Matching a set effective hole mass within a group of crystals that contain antimony

Which of 9 crystals that contain antimony has an effective hole mass of 0.43 mₑ, within 0.03 mₑ? The effective hole mass is calculated for one candidate at a time, with LDA in SIESTA 5.4.2. The geometries come from an earlier relaxation with PBE+D3(BJ). The minimum direct gap of every candidate is known from earlier calculations. It is listed in the following table.

| candidate | structure | minimum direct gap (eV) |
|---|---|---|
| SbSI | Pnma | 1.50 |
| ScBi2SbTe6 | R3m | 0.48 |
| Sb4Se3SI4 | Pm | 1.29 |
| TaSbF8 | P2/m | 2.51 |
| ScSb3Te3Se3 | Cm | 0.57 |
| AgSbO2 | P4mm | 0.90 |
| Nb2PbSb2O9 | I4/mmm | 2.03 |
| Sc2BiSbTe2Se4 | Cm | 0.45 |
| Sb2Se3 | Pnma | 0.81 |

Among crystals that contain antimony, a larger minimum direct gap mostly goes with a larger effective hole mass, according to earlier results. The search made use of this.

First, ScSb3Te3Se3 is tried. It gives an effective hole mass of 0.19 mₑ. The value is too low. The search moves to a larger minimum direct gap. AgSbO2, with 0.90 eV, gives 0.62 mₑ. A linear estimate from the last two results gives a minimum direct gap of about 0.75 eV. The closest remaining crystal is Sb2Se3, at 0.81 eV. Its result is 0.41 mₑ. This is the crystal that was looked for. No further crystals were checked.